Calculations with PBEsol+D3 in SIESTA are used to find the strain along [11-20] under uniaxial stress at which the density of MgZnO2 (R-3m) comes to 5.303 g/cm³, to within 0.009 g/cm³. Calculations are available only at -1.5, 0, +1.5 and +3 %.

A first calculation at 0 % yields 5.367 g/cm³. So far the result is too high. It is known that stretching a crystal usually lowers its density. The search therefore moves to +3 %, and the result there is 5.280 g/cm³. The target lies between the results at 0 % and +3 %, so the next run is made at +1.5 %, between the two. It gives 5.324 g/cm³. Although 5.303 g/cm³ lies between the results for +1.5 % and +3 %, which are adjacent among the available settings, both results lie outside the tolerance. The best available setting is therefore +1.5 %, with 5.324 g/cm³. Linear interpolation between the two gives approximately +2.2 % as the point where the target would be met.